Task: find the biaxial strain in the (0001) plane at which the volume per atom of MgNi2O3 (P-3m1) reaches 8.911 Å³, within 0.020 Å³. Calculations use PBEsol in Quantum ESPRESSO. The run grid is fixed at -3, -2, -1 and 0 %. Points between these settings cannot be run.

Start at 0 %. Result: 9.049 Å³. The last result was too high. The next step follows because stretching a crystal usually gives it more volume. It is −2 %, which gives 8.858 Å³. The last two points, joined by a straight line, hit the target near −1.4 %. Next run: −1 %. Result: 8.954 Å³. The target 8.911 Å³ sits between the results for −2 % and −1 %. These settings are neighbours, and no setting lies between them. Neither result is within the tolerance. Best result: 8.954 Å³, from −1 %. Estimated crossing point on a straight line: about −1.4 %.

Table of all runs, in the order performed:

```json
[
  {"strain (%)": 0, "volume per atom (Å³)": 9.049},
  {"strain (%)": -2, "volume per atom (Å³)": 8.858},
  {"strain (%)": -1, "volume per atom (Å³)": 8.954}
]
```